**Tuning the density of states near the Fermi level of Ti2TaBi (P4/mmm) through the thickness of a film with (110) faces**

I ask at which thickness of a film with (110) faces the density of states near the Fermi level of Ti2TaBi (P4/mmm) reaches 1.1 states/eV per atom, within 0.1 states/eV per atom, and answer this with r2SCAN calculations in VASP 6.6.1. For this question I was limited to 4.9, 7.4, 9.8 and 12.3 Å.

At 9.8 Å, the first calculation yields 0.9 states/eV per atom. The value so far falls short of the target. To find the right direction, I make a second run at 12.3 Å and find 0.8 states/eV per atom.

As the last step moved away from the target, the next run is at 7.4 Å, on the other side. The result is 1.1 states/eV per atom. This matches the target of 1.1 states/eV per atom within the tolerance, so I stopped the search after three runs.